Finding a crystal with a chosen formation energy among crystals that contain rhenium

There are 12 crystals that contain rhenium to choose from. The target is a formation energy of −0.2952 eV/atom, with a tolerance of 0.0200 eV/atom. The candidates are calculated one after another with PBE+D3(BJ) in VASP 6.6.1. The table below lists the mean nearest-neighbour distance of each candidate. These values come from earlier calculations.

```
candidate,structure,mean nearest-neighbour distance (Å)
ReW3Te2Se6,Pmm2,2.554
ReWSe2S2,R3m,2.443
TiReSe4,P-6m2,2.534
Re4Se5S3,P3m1,2.461
ReW2MoSeS7,Pm,2.407
Re2SeS3,Pm,2.410
Re3Se4Cl,P-1,2.483
VReTeSe3,P3m1,2.528
TaReSn2S8,Pmm2,2.460
ReMo2S6,Cm,2.388
Re2TeSe3,Pmn2_1,2.554
VRe3Se3S5,P3m1,2.408
```

Earlier results for crystals that contain rhenium show a trend. Those with a larger mean nearest-neighbour distance mostly have a higher formation energy. We use this to guide the choice.

I started with ReWSe2S2. The calculation gives −0.4830 eV/atom.

The result falls short of the target. The next crystal needs a larger mean nearest-neighbour distance. Re3Se4Cl fits this with 2.483 Å. Its result is −0.4498 eV/atom.

This is too low. The next choice is VReTeSe3, which has a larger mean nearest-neighbour distance of 2.528 Å. Its result is −0.2995 eV/atom.

The target of −0.2952 eV/atom is met within the tolerance. The search over crystals took three runs.